### Finding the biaxial strain in the (110) plane that gives LaNiBN (P4/nmm) the wanted density

The task here is to find the biaxial strain in the (110) plane at which LaNiBN (P4/nmm) has a density of 7.164 g/cm³, allowing 0.010 g/cm³ either way. The calculations use PBEsol in VASP. I can only run the calculation at the following settings: 0, +0.8, +1.6 and +2.4 %.

A run at 0 % comes first, and it yields 7.306 g/cm³.

My result is too high at this point. Since stretching a crystal usually lowers its density, the next setting should be +1.6 %. It gives 7.164 g/cm³.

This result lies within the tolerance of the target value, so no further run is needed.